## Adjusting the biaxial strain in the (0001) plane to set the volume per atom of Zn2PBr (R3m)

We seek the biaxial strain in the (0001) plane at which Zn2PBr (R3m) has a volume per atom of 23.459 Å³, to within 0.070 Å³, and determine it with PBE+D3(BJ) calculations in VASP. Calculations are available only at the following settings: -1, 0, +1 and +2 %.

Starting at 0 %, we find 23.318 Å³.

It helps here to recall that stretching a crystal usually gives it more volume. The value obtained so far is too low, so the next run uses +1 %, on the side this indicates, and yields 23.662 Å³.

Neither 0 % nor +1 % gives a result within the tolerance, although the target of 23.459 Å³ lies between them and they are neighbours among the available settings. Of the two, 0 % is closer, at 23.318 Å³. Drawing a straight line between the two results, one reaches the target at about +0.4 %.